### Biaxial strain in the (0001) plane as a means of setting the mean nearest-neighbour distance of GaIn3Se4 (P3m1)

This page records a search for the biaxial strain in the (0001) plane that brings the mean nearest-neighbour distance of GaIn3Se4 (P3m1) to 2.616 Å (tolerance 0.001 Å), using PBE+D3(BJ) as implemented in VASP 6.6.1. Only the following settings can be computed: -3, -2, -1 and 0 %.

At -3 %, the initial calculation yields 2.591 Å. So far the value is too low. It is known that stretching a crystal usually moves its atoms apart. The search therefore continues with -1 %, and the result is 2.607 Å. A straight line through the last two runs reaches the target at about +0.1 %. The nearest available setting, 0 %, gives 2.616 Å. This meets the target: at 0 % the value is 2.616 Å.